Here I look among 12 sheets that contain indium for one with a minimum direct gap of 1.229 eV within 0.050 eV, calculating each candidate in turn with r2SCAN+rVV10 in the unnamed code.

I start from the mean nearest-neighbour distances found in earlier calculations, listed here for each candidate.

| candidate | form | mean nearest-neighbour distance (Å) |
|---|---|---|
| InSe | parallel, Se over In | 2.64 |
| GaIn3Se3S | single layer | 2.52 |
| GaIn5S6 | single layer | 2.47 |
| Li3Ga2InS6 | single layer | 2.35 |
| GaInSe2 | 3 layers | 2.51 |
| In2Se3 | single layer | 2.59 |
| GaIn5Se6 | single layer | 2.59 |
| GaIn5Te6 | single layer | 2.75 |
| InTe | 3 layers | 2.81 |
| ScInTe3 | single layer | 2.81 |
| In6Se5S | 2 layers | 2.61 |
| In2SeS | 2 layers | 2.55 |

Earlier results for sheets that contain indium show that those with a larger mean nearest-neighbour distance mostly have a smaller minimum direct gap. I use this to choose the next candidate.

My first choice is In2SeS, which gives 1.689 eV. Too high. I move to a larger mean nearest-neighbour distance and choose InSe (2.64 Å), which gives 1.530 eV. The value is too high, so the next candidate is GaIn5Te6, with a larger mean nearest-neighbour distance of 2.75 Å. It yields 1.865 eV. With GaIn5Te6 I went further from the target, contrary to the rule of thumb. The mean nearest-neighbour distance alone does not decide the matter, and I go on. To bring the value down I need a larger mean nearest-neighbour distance, so I calculate InTe (2.81 Å) and find 1.259 eV. That matches the target of 1.229 eV within the tolerance, so I stop here.